Our question: at what biaxial strain in the (0001) plane does the maximum zone-centre phonon frequency without LO shift of Ga4TeSe2S (P3m1) reach 327 cm⁻¹, within 2 cm⁻¹? We answer it with PBE+D3(BJ) calculations in GPAW. Our choice is limited to -4.5, -3, -1.5 and 0 %. Any other setting is outside what we can compute.

Our starting point is 0 %. There the value is 317 cm⁻¹. The first run sat at the edge of the available settings. Its result was too low, so every remaining candidate lies on one side. We try -3 % and get 338 cm⁻¹. From a straight line through the last two results, we expect the target near -1.4 %. The nearest setting on offer is -1.5 %. There we get 327 cm⁻¹. That is within the tolerance, so the search ends.